A target Young's modulus among crystals of space group P3m1

We search 14 crystals of space group P3m1 for a Young's modulus of 61.0 GPa, with a tolerance of 10.0 GPa. Candidates are calculated one by one using PBEsol in the unnamed code.

Previous calculations provide the volume per atom of each candidate. The table lists them.

| candidate | volume per atom (Å³) |
|---|---|
| Zn5CdSe2S4 | 21.10 |
| GaBP2 | 15.57 |
| VMo7C4 | 12.06 |
| GaIn2As3 | 26.36 |
| In3NiCu | 17.95 |
| Ta2VCN2 | 10.14 |
| InAlSb2 | 31.80 |
| In2AsP | 26.74 |
| Ga2InAsN2 | 16.21 |
| TiNbB | 14.04 |
| AgRhRu2 | 14.19 |
| MgGeN2 | 11.98 |
| Ta2Nb2CN | 13.52 |
| Ga6SbAs5 | 23.64 |

Earlier results for crystals of space group P3m1 show that those with a larger volume per atom mostly have a lower Young's modulus. This guides the choice of the next candidate.

First we calculate GaIn2As3: the Young's modulus is 76.4 GPa. Since the value is above the target, the next choice is In2AsP, whose volume per atom is larger at 26.74 Å³. The result is 72.9 GPa. We need a lower value and therefore a larger volume per atom. The next candidate, InAlSb2 (31.80 Å³), yields 61.7 GPa. The result matches the target of 61.0 GPa, so this is the crystal sought. The search ends after three runs.